On the choice of pressure for a given lattice parameter c of TaVS5 (I4mm)

Calculations with PBEsol, performed in GPAW 26.7.0, are used to determine the pressure at which the lattice parameter c of TaVS5 (I4mm) equals 10.943 Å to within 0.030 Å. Calculations are available only at the following settings: 0, 1, 2 and 3 GPa.

The search begins at 0 GPa, where the result is 11.099 Å. The result up to this point is too high. Given that pressure usually shortens the lattice parameters, the setting 2 GPa is examined next. It gives 10.757 Å. A linear estimate from the last two runs places the target near 0.9 GPa. The closest setting available is 1 GPa, which yields 10.936 Å. This agrees with the target of 10.943 Å within the tolerance, and the search ends after three runs.